This section determines, by LDA calculations in GPAW, the biaxial strain in the (111) plane that brings the mean nearest-neighbour distance of Fe3RhN (Pm-3m) to 2.0169 Å within 0.0010 Å. Runs can be performed at -1.6, -0.8, 0 and +1.6 %, and at no other setting.

The search begins at -1.6 %, where the value obtained is 1.9911 Å. The setting -0.8 % is chosen next, since the value so far is too low and stretching a crystal usually moves its atoms apart. The calculation at -0.8 % gives 1.9997 Å. The previous step did not go far enough, so the setting is moved on in the same direction, to +1.6 %. This gives 2.0164 Å. The deviation from 2.0169 Å is within the tolerance. The search is complete after three runs.